**Searching among crystals that contain germanium for a given effective hole mass**

The search concerns 9 crystals that contain germanium, and the goal is an effective hole mass of 0.49 mₑ, within 0.05 mₑ. With AM05 in VASP 6.6.1, the candidates are calculated one at a time. Values of the band gap, known from earlier calculations, are available for all candidates and are gathered below.

| candidate | structure | band gap (eV) |
|---|---|---|
| HfSiGe2O8 | Cmmm | 2.20 |
| Si5Ge6Sn | C2 | 0.46 |
| Si6GeSnO16 | Fmmm | 3.53 |
| Ti2Pt2SiGe | P-4m2 | 0.86 |
| Si2GeSnO8 | Imm2 | 2.54 |
| ZrPdGe | half-Heusler | 0.69 |
| TiSiGe2O8 | Cmmm | 1.62 |
| ZrGeSn2O8 | Pmm2 | 0.86 |
| K2BaGeO4 | I-4 | 2.94 |

For crystals that contain germanium, earlier results link a larger band gap to a larger effective hole mass in most cases. The choice of the next candidate follows this rule.

A first calculation, for ZrGeSn2O8, yields an effective hole mass of 1.69 mₑ.

This is too high, so a crystal with a smaller band gap comes next: Si5Ge6Sn, with 0.46 eV. It gives 0.12 mₑ.

The linear estimate from the last two results is a band gap of about 0.55 eV. Closest to this among those left is ZrPdGe at 0.69 eV, giving 0.52 mₑ.

With this result inside the tolerance, the search among the crystals stops here.